Which of the crystals of the CdI2 type has the minimum optical phonon frequency we want

To find, among 8 crystals of the CdI2 type, the one with a minimum optical phonon frequency of 233.26 cm⁻¹, within 6.00 cm⁻¹, I calculated the candidates one by one using LDA in SIESTA. The table below lists the volume per atom of each candidate, taken from earlier calculations.

```
candidate,volume per atom (Å³)
NbSe2,20.64
NiTe2,21.79
SiO2,9.01
TaS2,17.60
VTe2,23.52
Nb2N,13.26
VS2,15.45
NbS2,17.66
```

In earlier results for crystals of the CdI2 type, the ones with a larger volume per atom mostly have a lower minimum optical phonon frequency, so I picked candidates with that in mind.

1. The search began with VS2, at 260.46 cm⁻¹.
2. That is too high, so next I took a crystal with a larger volume per atom: TaS2, whose volume per atom is 17.60 Å³. It gave 228.43 cm⁻¹.

That matches 233.26 cm⁻¹, so this crystal is the one the search was after.